**The in-plane stress of BiSb3Te4S2 (R3m) as a function of biaxial strain in the (001) plane**

We seek the biaxial strain in the (001) plane for which the calculated in-plane stress of BiSb3Te4S2 (R3m) equals -1.342 GPa within 0.200 GPa. All runs use PBE+D3(BJ) in VASP 6.6.1. Calculations are available only at the following settings: -2.4, -1.2, +1.2 and +2.4 %.

The search starts at -1.2 %. The result there is -0.949 GPa. The value so far is too high. Since more stretching needs more tensile stress, the next setting is -2.4 %, which gives -1.998 GPa. Results for the neighbouring settings -2.4 % and -1.2 % enclose the target of -1.342 GPa, but no available setting lies within the tolerance. The best result is that of -1.2 %: -0.949 GPa. A linear estimate places the target at about -1.6 %.